**Screening of crystals of space group P3m1 for minimum direct gap**

Among 11 crystals of space group P3m1, a crystal is sought whose minimum direct gap equals 2.363 eV, within 0.080 eV. Each candidate is calculated in turn with MGGAC in VASP. Structural relaxation preceded the calculations and was carried out with r2SCAN. The table below gives the mean atomic mass of each candidate, which is available in advance.

| candidate | mean atomic mass (u) |
|---|---|
| Al3InN4 | 31.47 |
| Y2AlInN4 | 46.96 |
| MgCd2Se3 | 81.01 |
| Al5InSb6 | 81.69 |
| Al5InP6 | 36.30 |
| Zn3Te2S | 80.57 |
| ScAl3N4 | 22.74 |
| Al5InN6 | 27.81 |
| GaAl3N4 | 25.84 |
| Cd3Te2S | 104.08 |
| BeCd2Se3 | 78.46 |

Earlier results for crystals of space group P3m1 show that those with a higher mean atomic mass mostly have a smaller minimum direct gap, and this guides the choice.

1. First in line is Y2AlInN4. Its calculated minimum direct gap is 1.734 eV.
2. A lower mean atomic mass is needed after this low result, and GaAl3N4, at 25.84 u, is calculated next, giving 4.312 eV.
3. The last two results, on a straight line, point to a mean atomic mass near 41.81 u. Among the candidates not yet calculated, Al5InP6 (36.30 u) lies nearest and gives 2.791 eV.

The search ended without a match. Based on the results gathered and the rule that guided the search, the wanted crystal was expected to have a mean atomic mass between 36.30 u and 46.96 u, yet none of the untried candidates fell within that range. The closest result was that of Al5InP6, at 2.791 eV.